### Finding the biaxial strain in the (001) plane at which NbRuO4 (Cmmm) reaches a target maximum atomic spin moment

The question is at which biaxial strain in the (001) plane the maximum atomic spin moment of NbRuO4 (Cmmm) reaches 0.870 μB, within 0.010 μB. This can be answered with calculations using PBE in VASP. The set of settings is fixed at -2.4, -1.2, 0, +1.2 and +2.4 %, and runs outside that set are not possible.

A first run at -2.4 % comes out at 0.278 μB. At an end of the range, the first value was too low. There is nothing further out to try, so the search steps inward to 0 %, where the value is 0.799 μB. The direction was right, but the step was too short. At +1.2 % the result is 0.834 μB. Fitting a straight line to the last two runs gives roughly +2.4 %. Taking the nearest available setting, +2.4 %, the result is 0.870 μB. That falls within the tolerance around the target, which ends the search.